Here the target is a density of 5.08 g/cm³ for Mg2Cd2TeS3 (Pmmm), within 0.02 g/cm³, and the quantity we vary is the pressure. Calculations are done with r2SCAN in VASP 6.6.1. Keep in mind that calculations are available only at 0, 2, 4 and 8 GPa, so the answer has to be one of these settings.

A first run at 8 GPa gives 5.31 g/cm³. So far the result is too high. Recall that pressure raises the density. Following that, we try 2 GPa next and obtain 4.97 g/cm³.

A straight line through the last two runs reaches the target at about 3.9 GPa. The nearest available setting is 4 GPa, which gives 5.09 g/cm³. The result lies within the tolerance, and we are done.